Target: a mean nearest-neighbour distance of 2.6288 Å for TaGe2 (P6_222), within 0.0040 Å. The setting varied is strain along [0001] under uniaxial stress, and each run is carried out with PBEsol in VASP. Only the settings -1.5, 0, +1.5 and +3 % are available for runs in this workflow.

At +1.5 %, the initial run yields 2.6805 Å. Because stretching a crystal usually moves its atoms apart and the current value is too high, the workflow selects 0 % as the next setting. It returns 2.6535 Å. Drawing a straight line through the two most recent points suggests about -1.4 %. The closest setting that can be used is -1.5 %, yielding 2.6269 Å. With this value inside the tolerance, the workflow finishes.